## Tuning the mean nearest-neighbour distance of Zn6Te2Se3S (P3m1) through the pressure

We look for the pressure that brings the mean nearest-neighbour distance of Zn6Te2Se3S (P3m1) to 2.428 Å (tolerance 0.003 Å), calculating with PET-OMat-S in UPET 0.3.1. Calculations can be done at 0, 1.5, 3 and 4.5 GPa and at no other setting.

The first run, at 0 GPa, gives 2.486 Å. So far the result is too high. We know that pressure usually brings the atoms closer together. That points to 1.5 GPa, which gives 2.465 Å.

Drawing a straight line through the last two results gives roughly 4.1 GPa. The nearest setting we can use is 4.5 GPa, and it gives 2.428 Å. This meets the target, and we stop.

Below is a summary of the runs, in the sequence they were carried out.

```json
[
  {"pressure (GPa)": 0, "mean nearest-neighbour distance (Å)": 2.486},
  {"pressure (GPa)": 1.5, "mean nearest-neighbour distance (Å)": 2.465},
  {"pressure (GPa)": 4.5, "mean nearest-neighbour distance (Å)": 2.428}
]
```